The question addressed here is what strain along [0001] under uniaxial stress gives SiGe3 (P-6m2) a uniaxial stress of 2.9 GPa, within 0.3 GPa. It is answered by a sequence of Tersoff calculations in LAMMPS 22 Jul 2025. Calculations are available only at the following settings: -2, -1, +1 and +2 %.

The search begins at −1 %, where the result is −1.6 GPa.

So far the result is too low. It is known that more stretching needs more tensile stress. The search therefore moves to +1 %, which yields 1.6 GPa.

A linear estimate based on the last two results places the target near +1.8 %. The closest setting that can be used is +2 %, and it yields 3.1 GPa.

This lies within the tolerance around the target of 2.9 GPa, and the search ends after three runs.